The question to be answered is at which share of In replaced by Ga the Young's modulus of InP (zinc blende) reaches 90.69 GPa, within 2.00 GPa. It is answered by calculations with PET-MAD-S 1.6+D3(BJ) in UPET 0.3.1. It is assumed that runs are possible at 0, 25, 50, 75 and 100 % and at no other settings.

The first run, at 0 %, gives 77.80 GPa. At the first setting, which lies at one end of those available, the value is too low. It follows that the next candidate is 25 %. This run gives 90.98 GPa. With 90.98 GPa at 25 %, the result lies within the tolerance, and the search is ended after two runs. From interpolation between the runs, the setting for exactly 90.69 GPa is estimated to be about 24.4 %.